Memo: formation energy requirement and candidate selection among crystals that contain gallium

Target: a formation energy of -0.9704 eV/atom, within 0.0600 eV/atom, among 12 crystals that contain gallium. Each candidate is calculated in turn with MACE-MPA-0+D3(BJ) in MACE 0.3.16.

From earlier calculations, the mean nearest-neighbour distance of each candidate is:

| candidate | mean nearest-neighbour distance (Å) |
|---|---|
| Ga2Se5 (C2/m) | 2.437 |
| LuAlGa2O6 (Cm) | 1.874 |
| GaIn2AsP2 (Imm2) | 2.449 |
| Y2Sc3GaN6 (Cm) | 2.210 |
| Ga2BiN3 (Imm2) | 2.021 |
| AlGaAg2O4 (R-3m) | 2.008 |
| Zn2GaIn3O8 (R-3m) | 2.054 |
| GaCuCl4 (C2/m) | 2.402 |
| GaIn3Te2S2 (P3m1) | 2.635 |
| GaIn3As4 (P-43m) | 2.553 |
| GaIn5As5P (Pm) | 2.559 |
| GaIn3Se2S2 (R3m) | 2.558 |

Earlier results for crystals that contain gallium show that those with a larger mean nearest-neighbour distance mostly have a higher formation energy. This guides the choice of candidates.

The first candidate is LuAlGa2O6, and its formation energy comes out as -2.7660 eV/atom. Too low. Moving to a larger mean nearest-neighbour distance, the next candidate is Ga2Se5 (2.437 Å), which gives -0.4165 eV/atom. With the result too high, the search moves to Y2Sc3GaN6, whose mean nearest-neighbour distance is 2.210 Å, a smaller value. It yields -1.6343 eV/atom. Linear estimate from the last two results: a mean nearest-neighbour distance of about 2.334 Å. The closest candidate left is GaCuCl4, at 2.402 Å, which yields -0.9779 eV/atom. This is the crystal the search was looking for, so it ends here.